Problem: which of 9 crystals that contain arsenic has a density of 8.025 g/cm³, within 0.200 g/cm³? We calculate the density one candidate at a time, with PBEsol in GPAW 26.7.0.

For all candidates, the mean atomic mass is known in advance. The values are as follows.

| candidate | mean atomic mass (u) |
|---|---|
| Al2In4As3P3 (Pmm2) | 69 |
| Al6SbAs3P2 (Cm) | 48 |
| CoAs2 (P2_1/c) | 70 |
| Nb6As5P (C2) | 80 |
| Au3As (Cu3Au type) | 166 |
| AlInB4As2P4 (P-4m2) | 38 |
| Sc2ZrAs2SeS (Pmm2) | 63 |
| TaNbAs2 (P3m1) | 106 |
| AlInAsP (Pmn2_1) | 62 |

Earlier results give us a guide for crystals that contain arsenic. The mean atomic mass and the density mostly rise together in them. So a higher mean atomic mass points to a higher density. A first calculation for TaNbAs2 yields a density of 9.737 g/cm³. That value is too high. A lower mean atomic mass should help, so we try Nb6As5P (80 u). The result is 7.905 g/cm³. This is within the tolerance. So this crystal is the one we were looking for.